For Mg5ZnO6 (Cmmm), the maximum zone-centre phonon frequency without LO shift depends on pressure. Which value gives 577.27 cm⁻¹, within 1.00 cm⁻¹? PBEsol calculations in VASP decide. The choice of settings is fixed. Calculations can be done at 0, 2.5, 5 and 7.5 GPa, and at no other values.

The first run, at 0 GPa, gives 561.92 cm⁻¹. At the end of the range, the first run gave a value that is too low. That leaves settings on one side only. Next is 2.5 GPa, which gives 569.40 cm⁻¹. The linear estimate from the last two runs is 5.1 GPa. Nearest to that is 5 GPa, which gives 576.75 cm⁻¹. The result matches 577.27 cm⁻¹ within the tolerance. We stop here.